Solving for the biaxial strain in the (0001) plane at which Na2BiSbO6 (R3) reaches a target density

The biaxial strain in the (0001) plane is varied for Na2BiSbO6 (R3). The aim is a density of 5.50 g/cm³, with a tolerance of 0.01 g/cm³. VASP 6.6.1 computes each run with PBE. The available settings are -1, -0.5, 0, +0.5 and +1 %. No others can be used.

First run: at 0 %, the value is 5.47 g/cm³. The value so far is too low. We know that stretching a crystal usually lowers its density. The next setting is therefore -0.5 %. It gives 5.50 g/cm³. This matches the target of 5.50 g/cm³ within the tolerance. The search ends after two runs.